Which of 10 oxygen vacancies reaches a defect formation energy of 5.29 eV, within 0.06 eV? We answer by computing candidates in turn with PBE in VASP 6.6.1. Earlier calculations give the maximum shift of a host atom of each candidate, as listed below.

```
candidate   crystal structure                                                    defect  max. shift of a host atom (Å)
Ba2YTi3O8              P4/mmm                 O vacancy (site 3 of 3), cell of 27 atoms                            0.2
TiSi3O8                  C2/m                 O vacancy (site 3 of 3), cell of 35 atoms                            0.1
Al3GaO6                    Cm                 O vacancy (site 5 of 6), cell of 29 atoms                            0.4
Ga3InO6                    Cm                 O vacancy (site 2 of 6), cell of 29 atoms                            0.2
HfO2                 I4_1/amd                               O vacancy, cell of 29 atoms                            0.0
Sr3Ti2NbO9             P4/mmm                 O vacancy (site 3 of 4), cell of 29 atoms                            0.1
Hf3NbO8                  Pmm2                 O vacancy (site 6 of 6), cell of 23 atoms                            0.1
SrTiO3       cubic perovskite                               O vacancy, cell of 39 atoms                            0.1
Li2NiW2O8                 P-1  O vacancy (next to 2 Li, 1 Ni and 1 W), cell of 25 atoms                            0.3
NaLiTaNbO6                 C2                 O vacancy (site 2 of 3), cell of 29 atoms                            0.2
```

Previous results on oxygen vacancies indicate that the defect formation energy is mostly lower where the maximum shift of a host atom is larger. The search relies on this trend.

We start with the O vacancy in Li2NiW2O8, which gives 4.59 eV. Since the value is below the target, we try the O vacancy in Ba2YTi3O8, with a smaller maximum shift of a host atom of 0.2 Å. This gives 5.30 eV. With this result inside the tolerance, the search identifies this crystal and stops.